Identifying a crystal with a prescribed density of states near the Fermi level among crystals that contain zirconium

Among 13 crystals that contain zirconium, one with a density of states near the Fermi level of 0.319 states/eV per atom within 0.020 states/eV per atom is sought. Candidates are calculated one after the other with PBEsol using GPAW.

Earlier calculations provide the mean nearest-neighbour distance for every candidate. These values are collected below.

| candidate | mean nearest-neighbour distance (Å) |
|---|---|
| ZrTiSi4 (F222) | 2.590 |
| ZrTaCo4Si4 (C2/m) | 2.326 |
| Zr2PbO3 (P-6m2) | 2.324 |
| ZrTi2NiSi4 (Pm) | 2.417 |
| Zr2TiN3 (Immm) | 2.196 |
| Zr3Hf3O2 (C2) | 2.236 |
| ZrRuSi (P-62m) | 2.563 |
| ZrCr2 (cubic Laves) | 2.637 |
| ZrTaGe2 (Pmm2) | 2.776 |
| Zr3HfN4 (P4/mmm) | 2.256 |
| ZrTi2NbSi4 (Cmmm) | 2.620 |
| Zr2Cd (I4/mmm) | 3.027 |
| CeZr (R-3m) | 3.207 |

The choice of candidates draws on earlier results for crystals that contain zirconium, which indicate that a larger mean nearest-neighbour distance mostly goes together with a higher density of states near the Fermi level. As the first candidate, ZrTiSi4 is calculated, yielding a density of states near the Fermi level of 0.351 states/eV per atom. Since the result exceeds the target, the next candidate is chosen with a smaller mean nearest-neighbour distance. This is ZrTi2NiSi4, with a mean nearest-neighbour distance of 2.417 Å, and its calculation yields 0.576 states/eV per atom. The value obtained for ZrTi2NiSi4 moved in the wrong direction, indicating that the mean nearest-neighbour distance is not all that governs the result. To lower the result, a candidate with a smaller mean nearest-neighbour distance is selected, namely Zr3HfN4 (2.256 Å). It yields 0.309 states/eV per atom. This crystal is therefore the one that was sought, and the search ends after three runs.